Problem: find the biaxial strain in the (0001) plane for which the calculated maximum zone-centre phonon frequency without LO shift of La2O3 (P6/mmm) lies within 1 cm⁻¹ of 554 cm⁻¹. Method: PBEsol, in VASP. Only the following settings are available for runs: -2, -1, 0, +1 and +2 %.

At 0 %, the starting point, the result is 568 cm⁻¹. This is too high, and one run cannot tell us which way to go. A second run at −1 % gives 574 cm⁻¹.

The linear estimate from the last two runs is about +2.3 %. The nearest setting we can use is +2 %, and it yields 553 cm⁻¹. We have reached the target of 554 cm⁻¹ within the tolerance, which ends the search.